Finding the pressure that gives SiGe2 (Imm2) a chosen mean nearest-neighbour distance

Using PBEsol in VASP, we look for the pressure that brings the mean nearest-neighbour distance of SiGe2 (Imm2) to 2.3846 Å, with a tolerance of 0.0030 Å. The available settings are limited to 0, 2, 4 and 8 GPa.

The first calculation is done at 4 GPa. It comes out at 2.3685 Å. Our current value is too low, and pressure usually brings the atoms closer together. The search therefore moves to 2 GPa, which gives 2.3858 Å. The result falls within the tolerance, so the search is finished after two runs. An interpolation between the runs puts exactly 2.3846 Å at about 2.14 GPa.